At which pressure does the band gap of H5C9Cl (P-1) come to 1.93 eV, within 0.04 eV? This was determined from DD-PBE0 calculations performed in VASP. The structures were not relaxed in this step but had already been optimised with r2SCAN+D3(BJ). Runs are available at 0, 2, 4 and 6 GPa and at no other settings.

An initial calculation at 0 GPa returned 2.52 eV.

An extreme setting was used for the first run, and its value exceeded the target. The remaining candidates therefore all lay to one side of it. Moving to 2 GPa gave 2.19 eV.

A linear estimate based on the last two runs places the target near 3.6 GPa. We therefore calculated at 4 GPa, the closest available setting, and obtained 1.93 eV.

The result is within the tolerance, and no further runs were needed. In total the search took three runs.